Controlling the band gap of NaCoO2 (R-3m) through the biaxial strain in the (0001) plane

We searched for the biaxial strain in the (0001) plane that brought the band gap of NaCoO2 (R-3m) to 4.032 eV, within 0.005 eV, using mBJ calculations performed with VASP 6.6.1. These calculations were performed on structures previously relaxed with r2SCAN. The grid of settings comprised -0.5, 0, +0.5 and +1 % only.

At 0 %, the initial calculation yielded 3.993 eV. The value was too low. To establish which way to proceed, a second run was carried out at +1 %, with the result 3.925 eV. The straight line through the previous two runs crossed the target at about -0.57 %. At -0.5 %, the setting nearest to this, the value was 4.030 eV. This lay close enough to the target of 4.032 eV, and the search stopped after three runs.